Biaxial strain in the (10-10) plane as a control on the volume per atom of TiNbCrN3 (P3m1)

Calculations with SevenNet-0 in SevenNet are used to determine the biaxial strain in the (10-10) plane at which TiNbCrN3 (P3m1) has a volume per atom of 10.062 Å³, to within 0.009 Å³. No settings other than 0, +0.75, +1.5 and +2.25 % were considered in the runs.

A first calculation at 0 % gives a value of 9.882 Å³. The current value is too low, and the physics offers a clear guide here: stretching a crystal usually gives it more volume. Following this, the search turns to +0.75 %, where the value is 9.941 Å³. A linear estimate from the last two results places the target near +2.29 %. We therefore run at +2.25 %, the closest available setting, and obtain 10.064 Å³. With the result now inside the tolerance, the search ends. It required three runs in all.